Using PBE in GPAW, we calculate the mean nearest-neighbour distance of 12 crystals of three elements one by one until one comes within 0.04 Å of 2.43 Å. The table below gives the mean atomic mass of each candidate, which is known beforehand.

| candidate | structure | mean atomic mass (u) |
|---|---|---|
| Cd2TeS | P4/mmm | 96.1 |
| Si2GeC | P6_3mc | 35.2 |
| SrIn2As2 | P6_3/mmc | 93.4 |
| GeSnO4 | Pmn2_1 | 42.6 |
| CdPb3S4 | Pmmm | 107.8 |
| Mn2HgS3 | Imm2 | 67.8 |
| NbVO5 | Pmc2_1 | 32.0 |
| ZnSnP2 | I-42d | 61.5 |
| ScNiBi | half-Heusler | 104.2 |
| CeNiSi2 | Cmcm | 63.7 |
| Ga2InAs3 | C222_1 | 79.8 |
| Ta2SiGe | Pmm2 | 115.7 |

The choice is guided by a trend seen in earlier results for crystals of three elements: the ones with a higher mean atomic mass mostly have a larger mean nearest-neighbour distance.

We start with Ga2InAs3, which gives 2.53 Å. That is too high. The next candidate, Mn2HgS3, has a lower mean atomic mass (67.8 u) and gives 2.45 Å. This is close enough to the target of 2.43 Å, so the search ends with this crystal after two runs.